### The biaxial strain in the (0001) plane at which In4SbAs3 (P3m1) reaches a chosen volume per atom

At which biaxial strain in the (0001) plane does the volume per atom of In4SbAs3 (P3m1) come to 30.118 Å³, within 0.070 Å³? This is determined here with PBEsol calculations carried out in VASP. Only the settings -1.6, -0.8, 0, +0.8 and +1.6 % are available for the runs.

At +1.6 %, the first run gives a value of 30.459 Å³.

So far the value is too high. Since stretching a crystal usually gives it more volume, the next setting should lie on the side that corrects this, and +0.8 % was chosen. It gave 30.125 Å³. With this result the target of 30.118 Å³ is met within the tolerance, and the search ends.